# Looking through crystals of space group Cc for a target formation energy

Finding which of the 14 crystals of space group Cc has a formation energy of -0.6508 eV/atom, within 0.0600 eV/atom, meant calculating the candidates one after the other, which I did with rev-vdW-DF2 in VASP 6.6.1.

The following table gives the volume per atom of all the candidates, as found in earlier calculations.

```
candidate  volume per atom (Å³)
PdBrCl                   25.134
WMoS4                    17.876
Hg4Se3S                  26.583
ReMoS4                   17.654
NiBrCl                   23.472
SnPHO3                   14.143
GeSnS2                   22.883
MoBr2O2                  22.522
WMoSe4                   20.559
Ge2SeS                   22.362
WMoTe4                   25.582
Ge3SnSe4                 24.509
PtBrCl                   25.230
Ge4Se3S                  22.782
```

Among crystals of space group Cc, a larger volume per atom has mostly gone with a higher formation energy in earlier results, which helped decide which candidate to try.

The search began with WMoS4, at -1.0057 eV/atom. To bring the value up, the next candidate needed a larger volume per atom, so I took WMoSe4 (20.559 Å³), which gave -0.6169 eV/atom. This is therefore the crystal the search was meant to find, reached after two runs.